We look for an ionisation energy of 4.4 eV, to within 0.1 eV, among 10 films with (110) faces, calculating the candidates one by one with PBE in CP2K 2026.2. Before these calculations, the structures were relaxed with a different method, PBEsol. Earlier calculations provide the band gap of every candidate. We collect them in the following table.

\begin{tabular}{lrrr}
\hline
candidate & crystal structure & film & band gap (eV) \\
\hline
SnSiO4(110) & C222\_1 & 5.1 Å & 2.6 \\
KInS2(110) & I-42d & 10.1 Å & 2.2 \\
TaCrO4(110) & I4\_1md & 7.0 Å & 1.0 \\
GaInP2(110) & I-42d & 8.0 Å & 1.3 \\
In5Sb2As3(110) & – & 11 Å, Sb at the surface & 0.4 \\
Mg2P2O7(110) & C2/m & 10.0 Å & 4.9 \\
GeSnO4(110) & I4\_1md & 6.9 Å & 1.7 \\
NaI(110) & rock salt & 6.8 Å & 3.0 \\
Sc3AlInN5(110) & I4mm & 8.9 Å & 0.9 \\
GaAgTe2(110) & I-42d & 6.7 Å & 0.8 \\
\hline
\end{tabular}

Earlier results for films with (110) faces show that those with a larger band gap mostly have a higher ionisation energy, and we use this to guide the choice.

Our first choice is GeSnO4(110). Its ionisation energy is 8.1 eV. To bring the result down, we choose In5Sb2As3(110), whose band gap is smaller at 0.4 eV. The calculation gives 4.4 eV. With this result inside the tolerance, the search has found its crystal after two runs.